### Screening crystals of space group P3m1 that contain nitrogen for a target bulk modulus

The aim is to find, among 12 crystals of space group P3m1 that contain nitrogen, a crystal whose bulk modulus is 258.2 GPa to within 10.0 GPa. Candidates are calculated one after another using PBEsol in the unnamed plane-wave code. Previous calculations give the following formation energies for the candidates.

```
candidate,formation energy (eV/atom)
Ga2PN,-0.225
Al2PN,-0.690
TiVMo2N4,-1.026
Nb2Mo2CN3,-0.777
In6AsPN4,0.090
Ga2AsN,-0.112
ZrCdN2,-0.817
ZrHfRuN3,-1.176
HfRuN,-0.563
TaMoN,-0.577
B2PN,-0.320
HfWCN,-0.701
```

Previous calculations on crystals of space group P3m1 that contain nitrogen show that a lower bulk modulus is mostly found together with a higher formation energy. The next candidate is chosen with this in mind.

Ga2PN is calculated first. Its bulk modulus is 111.8 GPa. The result is too low, so a crystal with a lower formation energy is taken next: Nb2Mo2CN3, with a formation energy of −0.777 eV/atom. It gives 350.8 GPa. On a linear estimate from the last two results, a formation energy of roughly −0.563 eV/atom is required. The nearest remaining candidate is HfRuN, at −0.563 eV/atom, which yields 221.2 GPa. A straight line through the last two results puts the target at a formation energy of about −0.624 eV/atom. Of the remaining candidates, TaMoN comes closest (−0.577 eV/atom), and it gives 283.1 GPa. The search ends without a match. Based on the results so far and the rule guiding the search, the wanted crystal should have a formation energy between −0.577 eV/atom and −0.563 eV/atom, yet none of the untried candidates falls in that range. The closest result was that of TaMoN, at 283.1 GPa.